### Tuning the minimum direct gap of V2MoO8 (Cmm2) by biaxial strain in the (001) plane

Question: at which biaxial strain in the (001) plane does the minimum direct gap of V2MoO8 (Cmm2) reach 1.20 eV, within 0.01 eV? Calculations with PBEsol in the unnamed code are used to answer it. Only the following settings can be checked: -1, 0, +1 and +2 %.

At 0 %, the starting point, the result is 1.29 eV. Too high. With only one point the direction is unclear, so −1 % was tried next, giving 1.37 eV. The next setting comes from a straight line through the last two runs, which hits the target at roughly +1.1 %. Nearest available is +1 %, with 1.19 eV. This lies within tolerance of the target of 1.20 eV, and the search ends after three runs.

Below is the complete list of runs, kept in the order they were performed.

<table>
<tr><th>strain (%)</th><th>minimum direct gap (eV)</th></tr>
<tr><td>0</td><td>1.29</td></tr>
<tr><td>−1</td><td>1.37</td></tr>
<tr><td>1</td><td>1.19</td></tr>
</table>